Search for the biaxial strain in the (0001) plane that brings the mean nearest-neighbour distance of MnO (R-3m) to 2.189 Å, within 0.001 Å. The values are calculated with r2SCAN in VASP. The calculations can be done at -3.6, -2.4, -1.2 and 0 % and at no other setting.

The search begins at -3.6 %, with a result of 2.180 Å. Because stretching a crystal usually moves its atoms apart and the current value is too low, the next setting to try is -1.2 %. This yields 2.198 Å. A straight line through the last two runs reaches the target at about -2.4 %. The nearest available setting is -2.4 %. It gives 2.189 Å. The tolerance is met. The search stops here.